Which of the 8 crystals that contain nitrogen has a band gap of 2.60 eV, within 0.10 eV? We calculate the band gap of one candidate after another with HSE06 in VASP 6.6.1. Before these calculations, the structures were relaxed with r2SCAN, which is not the method used for the values themselves. The following list gives the known mean atomic mass for all candidates.

```
candidate         mean atomic mass (u)
InAlN2 (I-42d)                      42
YGaN2 (C2/m)                        47
Ta2Nb2CN3 (Cm)                      75
Ga4SbN3 (P6_3mc)                    55
CaCN2 (P6_3/mmc)                    20
NbPbNO2 (P4/mmm)                    69
Ga2BN3 (R3)                         32
Zr2N2O (Cc)                         45
```

Among crystals that contain nitrogen, a higher mean atomic mass has mostly gone together with a smaller band gap in earlier results. This trend, which we apply only within crystals that contain nitrogen, guides our choice.

We start with NbPbNO2 and obtain a band gap of 0.55 eV. The value is too low. A lower mean atomic mass should help, so we take YGaN2, whose mean atomic mass is 47 u, and obtain 2.62 eV. This crystal satisfies the target of 2.60 eV, which ends the search.